This search looks for the share of Si replaced by Hf that brings the lattice parameter a of Si3SnO8 (C2/m) to 9.2609 Å. A deviation of up to 0.0500 Å is accepted. All runs use PBE in Quantum ESPRESSO 7.5. Calculations could be carried out at 0, 33.3, 66.7 and 100 % and at no other settings.

We begin at 0 %. The result is 8.6522 Å. Since the first setting lies at one end of the range, a result that is too low leaves only one side open. The search moves to 33.3 %. This run gives 8.8167 Å. The result moved toward the target but fell short. We continue to 100 %. This gives 9.7088 Å. The last two runs suggest, on a straight line, a setting of about 67 %. The closest available choice is 66.7 %, which gives 9.2432 Å. The tolerance is met, and the search stops after four runs.